Calculations with PBEsol in GPAW were run one candidate at a time to find which of 14 crystals that contain mercury had a maximum zone-centre phonon frequency without LO shift of 142.70 cm⁻¹, within 9.00 cm⁻¹. The mean nearest-neighbour distance of each candidate was already known from earlier calculations and is listed below.

```
candidate              mean nearest-neighbour distance (Å)
Cd5HgTe3Se3 (Cm)                                      2.67
NaSrHg2 (Heusler)                                     3.30
MgZnHgTe3 (P3m1)                                      2.72
ZnHgS2 (R3m)                                          2.38
Cu2HgSiTe4 (I-42m)                                    2.58
SrHg (CsCl type)                                      3.41
Cd3HgSe2S2 (P3m1)                                     2.56
Mg4CdHgAs4 (Pm)                                       2.70
CaZnHgS3 (P3m1)                                       2.46
MgZn2Hg (Heusler)                                     2.83
ZnHgAs (half-Heusler)                                 2.77
MgHgS2 (R3m)                                          2.48
CuHgTeS (P3m1)                                        2.38
HgCdSe2 (P3m1)                                        2.64
```

For crystals that contain mercury, earlier results had shown that the mean nearest-neighbour distance and the maximum zone-centre phonon frequency without LO shift mostly moved in opposite directions, with a larger mean nearest-neighbour distance giving a lower maximum zone-centre phonon frequency without LO shift. We relied on this when choosing.

The calculation for the first candidate, MgZn2Hg, gave 201.24 cm⁻¹. Since the value was too high, the next candidate had a larger mean nearest-neighbour distance. This was NaSrHg2, with a mean nearest-neighbour distance of 3.30 Å, and it gave 146.72 cm⁻¹. That result matched 142.70 cm⁻¹ within the tolerance, so the search stopped after two runs.